I search for the biaxial strain in the (001) plane that gives HgI2 (P4_2/nmc) a volume per atom of 40.2 Å³, within 0.1 Å³. The runs use PBE+D3(BJ) in Quantum ESPRESSO. The available runs cover -2.4, -1.2, 0, +1.2 and +2.4 %, with nothing in between.

My first run is at 0 %. It gives 40.0 Å³.

The value so far is too low. Since stretching a crystal usually gives it more volume, I move to +2.4 %, which gives 40.5 Å³.

A straight line through the last two runs reaches the target at about +1.0 %. The nearest setting available is +1.2 %, and it gives 40.3 Å³.

That is within the tolerance, and the search stops here.

I put all the runs described so far into the following table, in the order I made them.

| strain (%) | volume per atom (Å³) |
|---|---|
| 0 | 40.0 |
| 2.4 | 40.5 |
| 1.2 | 40.3 |